We search for the strain along [0001] under uniaxial stress that brings the density of V3Fe3Sn2 (P-6m2) to 7.759 g/cm³ ± 0.010 g/cm³, using PET-OMat-S in UPET 0.3.1. Calculations are available only at 0, +1.5, +3 and +4.5 %.

The search begins at 0 %, with a result of 7.876 g/cm³.

The current value is too high. It is known that stretching a crystal usually lowers its density. Accordingly, +1.5 % comes next and yields 7.813 g/cm³.

A straight line through the last two runs reaches the target at about +2.8 %. The nearest available setting is +3 %, which gives 7.752 g/cm³.

With the result this close to 7.759 g/cm³, within the tolerance, no further runs are needed. The search took three runs.